## Screening of crystals of space group I-4 for a chosen minimum direct gap

Among 9 crystals of space group I-4, we search for one with a minimum direct gap of 1.039 eV within 0.090 eV. Candidates are computed one by one using PBE in VASP. Earlier calculations give the mean nearest-neighbour distance of each candidate, as listed below.

| candidate | mean nearest-neighbour distance (Å) |
|---|---|
| Si9Sn | 2.39 |
| Al4GaP5 | 2.38 |
| Al2CdS4 | 2.32 |
| ZrHfTi2O8 | 1.91 |
| Al4GaSb5 | 2.70 |
| Ti2VAlO8 | 1.82 |
| LiZnPS4 | 2.16 |
| Al4GaAs5 | 2.48 |
| NaLiB2O4 | 1.66 |

The choice of candidates relies on a trend from earlier results for crystals of space group I-4: a larger mean nearest-neighbour distance mostly goes with a smaller minimum direct gap.

We begin with LiZnPS4, obtaining 3.070 eV.

A larger mean nearest-neighbour distance is needed, and Al4GaAs5 (2.48 Å) is calculated next, returning 1.442 eV.

Since the value is too high, Al4GaSb5 is tried next, having a larger mean nearest-neighbour distance of 2.70 Å. It yields 0.936 eV.

The search concluded without a match. Based on the results obtained and the rule guiding the selection, the desired crystal should have a mean nearest-neighbour distance between 2.48 Å and 2.70 Å, yet none of the remaining untried candidates falls within this range. The closest computed value, 0.936 eV, was found for Al4GaSb5.